At which biaxial strain in the (0001) plane does the volume per atom of AgPtRu2 (P3m1) reach 14.31 Å³, within 0.05 Å³? I answer this question with r2SCAN calculations in VASP. For this question, I am limited to -3, -1.5, 0, +1.5 and +3 %.

I begin at 0 %, which gives 14.86 Å³. My result is too high at this point. Since stretching a crystal usually gives it more volume, the next setting should be −1.5 %. It gives 14.58 Å³. A straight line through the last two runs reaches the target at about −2.9 %. The nearest setting available is −3 %, which gives 14.32 Å³. I have reached the target of 14.31 Å³: −3 % gives 14.32 Å³, and the search needed three runs.